## Pressure as a means of setting the band gap of Ba2TaBiO6 (R-3)

Calculations with PBEsol in the unnamed code are used to locate the pressure at which the band gap of Ba2TaBiO6 (R-3) reaches 2.50 eV to within 0.01 eV. Runs are limited to -2, -1, 0, 0.3, 0.7, 1.5, 3, 5, 7.5 and 10 GPa, and no intermediate settings are available.

The initial calculation at 0 GPa yields 2.46 eV.

This is too low, and a single run does not show which way to go, so a second run is made at -2 GPa. It gives 2.50 eV. The deviation from the target is now within the tolerance. In all, two runs were made.